## A wanted electronic permittivity among crystals of space group C2/m that contain oxygen

The search is among 8 crystals of space group C2/m that contain oxygen. The target is an electronic permittivity of 4.12, within 0.05. Calculations are made singly, with r2SCAN in the unnamed plane-wave code.

For each candidate, minimum direct gap has already been calculated. The results are given in the table.

| candidate | minimum direct gap (eV) |
|---|---|
| LaNbO4 | 4.1 |
| Sr4GeSnO8 | 3.5 |
| Y2ScAu3O6 | 2.8 |
| Y2ScCu3O6 | 2.8 |
| Mg2TiGeO6 | 2.9 |
| Mg2GeSnO6 | 3.2 |
| Y2ScAg3O6 | 2.8 |
| TiSi3O8 | 2.2 |

Among crystals of space group C2/m that contain oxygen, a larger minimum direct gap has mostly been found together with a lower electronic permittivity. The choice of candidates is guided by this. First, TiSi3O8 is calculated. The result is 4.20. Too high a value is found. Next comes Y2ScAu3O6, whose minimum direct gap is larger, at 2.8 eV. The result is 5.56. Against the rule of thumb, Y2ScAu3O6 led away from the target. Clearly, the minimum direct gap does not decide everything. Further candidates are tried. Since the value is too high, we move to a larger minimum direct gap. The candidate is LaNbO4 (4.1 eV), which gives 4.13. This crystal meets the requirement. The search is finished after three runs.